**Which of the crystals of space group Cmc2_1 has the required minimum direct gap?**

Here we search 8 crystals of space group Cmc2_1 for a minimum direct gap of 1.5 eV, allowing 0.1 eV either way. Every calculation is a PBEsol run in Quantum ESPRESSO, made for one candidate before moving on.

The following table lists the volume per atom of the candidates, as found in earlier calculations.

| candidate | volume per atom (Å³) |
|---|---|
| Si2N2O | 11.99 |
| Ba2InSbS5 | 26.16 |
| Ba2InSbSe5 | 29.23 |
| ZnCd2Te3 | 32.07 |
| Hf3N2O3 | 13.81 |
| Cs2Se3 | 35.68 |
| Cs2Te3 | 42.20 |
| Ba2InSbTe5 | 35.15 |

Among crystals of space group Cmc2_1, a larger volume per atom has mostly gone with a smaller minimum direct gap in earlier results, and this guides which candidate to try.

For the first candidate, ZnCd2Te3, we obtain a minimum direct gap of 0.8 eV. The result is below the target. The next candidate should have a smaller volume per atom, and Ba2InSbS5, at 26.16 Å³, gives 1.7 eV. From a linear estimate, a volume per atom of about 27.47 Å³ should hit the target. Of the remaining crystals, Ba2InSbSe5 is closest at 29.23 Å³, and its result is 1.2 eV. The search closes without a result. Both the rule used to choose candidates and the values computed so far point to a volume per atom in the interval from 26.16 Å³ to 29.23 Å³, and no candidate left untested lies in it. Of the crystals examined, Ba2InSbS5 came closest, at 1.7 eV.